Setting the density of Na2Cd3S4 (P-43m) through the share of S replaced by Se

Calculations with PBEsol in VASP 6.6.1 are used to find at which share of S replaced by Se the density of Na2Cd3S4 (P-43m) comes to 4.1 g/cm³, within 0.1 g/cm³. Runs are possible only at 0, 25, 50, 75 and 100 %.

A first calculation at 0 % yields 3.8 g/cm³. The starting setting was at the edge of the range, and its value is too low. So the search can only move one way. Next is 25 %, with a result of 4.1 g/cm³. This lies within the tolerance. The search stops here, after two runs.